### Screening of films with (11-20) faces that contain sulfur for a chosen ionisation energy

Among 14 films with (11-20) faces that contain sulfur, we search for one with an ionisation energy of 4.603 eV within 0.070 eV. Candidates are computed one by one using r2SCAN in VASP 6.6.1. For each candidate, the mean nearest-neighbour distance from earlier calculations is shown below.

```
candidate	crystal structure	film	mean nearest-neighbour distance (Å)
Mg3Se2S(11-20)	P3m1	4.1 Å	2.4180
MgS(11-20)	wurtzite	14.1 Å	2.4091
Cd2HgS3(11-20)	P3m1	6.2 Å	2.4924
MgZnSeS(11-20)	R3m	8.1 Å	2.3575
KInS2(11-20)	R-3m	3.9 Å	2.6754
Li2S(11-20)	P6_3/mmc	9.7 Å	2.2993
NaLuS2(11-20)	R-3m	5.8 Å	2.6415
ZnCuTeS(11-20)	R3m	7.6 Å	2.3060
Pb2TeS(11-20)	R-3m	6.5 Å	2.9289
Sn3TeSeS(11-20)	P3m1	8.5 Å	2.7324
Sn2Pb3Se4S(11-20)	R3m	8.5 Å	2.7679
SnPb4TeS4(11-20)	R3m	4.2 Å	2.7243
MgHg2S3(11-20)	P3m1	4.1 Å	2.4203
MgZn4S5(11-20)	R3m	7.8 Å	2.2858
```

The choice of candidates relies on a trend from earlier results for films with (11-20) faces that contain sulfur: a larger mean nearest-neighbour distance mostly goes with a lower ionisation energy.

Starting with NaLuS2(11-20) yields 4.786 eV. Next is KInS2(11-20), whose mean nearest-neighbour distance of 2.6754 Å is larger. Its result is 5.548 eV. For KInS2(11-20), the value departs from the target despite the guidance from mean nearest-neighbour distance. Other factors evidently matter, and the search goes on. Since the value is too high, Pb2TeS(11-20) is tried next, having a larger mean nearest-neighbour distance of 2.9289 Å. It yields 4.463 eV. Since the value is too low, Sn2Pb3Se4S(11-20) is tried next, having a smaller mean nearest-neighbour distance of 2.7679 Å. It yields 4.573 eV. Matching the target of 4.603 eV, this crystal is the one sought, found after four runs.